Goal: a density of 5.976 g/cm³ for AlFe (CsCl type), within 0.020 g/cm³, by choosing the biaxial strain in the (110) plane. Method: MACE-MPA-0, run in MACE 0.3.16. Runs are available only at -2, -1, 0, +1 and +2 %.

The search starts at 0 %, which gives 5.894 g/cm³. So far the value is too low. We know that stretching a crystal usually lowers its density. The search therefore moves to -1 %. The result is 5.989 g/cm³. The target was 5.976 g/cm³. This result lies within the tolerance, so we stop after two runs. Interpolation gives about -0.86 % as the setting for exactly 5.976 g/cm³.